The aim is to find, among 11 crystals of three elements, a crystal whose minimum direct gap is within 0.1 eV of 0.7 eV. Each candidate is calculated in turn with RPBE in GPAW 26.7.0. All crystal structures were relaxed beforehand with PBE.

For all candidates, the mean atomic mass is known beforehand and listed below.

<table>
<tr><th>candidate</th><th>structure</th><th>mean atomic mass (u)</th></tr>
<tr><td>Ga4As3P</td><td>I-42m</td><td>66.8</td></tr>
<tr><td>ZrGe3O8</td><td>C222</td><td>36.4</td></tr>
<tr><td>Ga3AsP2</td><td>Imm2</td><td>57.7</td></tr>
<tr><td>YNbO4</td><td>P2_1</td><td>41.0</td></tr>
<tr><td>SiPbC2</td><td>R3m</td><td>64.8</td></tr>
<tr><td>Ga5AsP4</td><td>Imm2</td><td>54.7</td></tr>
<tr><td>ZrSi5C6</td><td>P3m1</td><td>25.3</td></tr>
<tr><td>MgCd2Te3</td><td>P3m1</td><td>105.3</td></tr>
<tr><td>Mg2SiO4</td><td>I4/mmm</td><td>20.1</td></tr>
<tr><td>Zr3Si3N8</td><td>R3</td><td>33.6</td></tr>
<tr><td>CsAsF6</td><td>R-3</td><td>40.2</td></tr>
</table>

Since earlier results for crystals of three elements show that a higher mean atomic mass mostly goes with a smaller minimum direct gap, the choice follows this trend. The search begins with Ga5AsP4, with a minimum direct gap of 1.4 eV. The value exceeds the target, so SiPbC2, with a higher mean atomic mass of 64.8 u, comes next and gives 0.7 eV. The target is met by SiPbC2, at 0.7 eV, after two runs.